At what strain along [100] under uniaxial stress does the mean nearest-neighbour distance of VSeO (Cmmm) come to 2.0736 Å, within 0.0010 Å? I answered this with PBEsol calculations in Quantum ESPRESSO. Only a fixed set of settings was available for the calculations, namely -3.6, -2.4, -1.2 and 0 %, so the answer has to be one of these.

The first run, at -1.2 %, gives 2.0879 Å.

It is known that stretching a crystal usually moves its atoms apart. As the result up to this point was too high, this pointed towards -3.6 %, which gave 2.0732 Å.

The result is within the tolerance of the target, so the search finished after two runs.